At which biaxial strain in the (001) plane does the density of states near the Fermi level of CoPt2 (I4/mmm) reach 0.946 states/eV per atom, within 0.004 states/eV per atom? Calculations with PBEsol in VASP 6.6.1 answer this. Sampling is restricted to -1, 0, +1 and +2 %, with nothing in between.

A first calculation at 0 % returns 0.915 states/eV per atom. One point cannot show which way raises the value, so a second run is made at -1 %: 0.891 states/eV per atom. Following a straight line through the last two runs leads to about +1.3 %. At +1 %, nearest to that, the result is 0.945 states/eV per atom. This falls within the tolerance, so the search for 0.946 states/eV per atom ends with three runs.

Below, the runs appear in the sequence in which they were carried out.

```
strain (%)  DOS within 0.2 eV of the Fermi level (states/eV per atom)
0                                                               0.915
-1                                                              0.891
1                                                               0.945
```